We want to find the biaxial strain in the (001) plane at which Cu2O (Pn-3m) has a maximum zone-centre phonon frequency without LO shift of 745.3 cm⁻¹, to within 2.0 cm⁻¹. The calculations use rigid-ion Morse in LAMMPS. Only the settings 0, +1.5, +3 and +4.5 % can actually be computed here.

A first run at 0 % comes out at 706.0 cm⁻¹. We started at the edge of the range and landed too low. From here the search can only go one way, so we try +3 %. This gives 734.0 cm⁻¹. From a linear estimate, the target should lie near +4.2 %. The closest setting available is +4.5 %, giving 746.5 cm⁻¹. That meets the target, so we stop after three runs.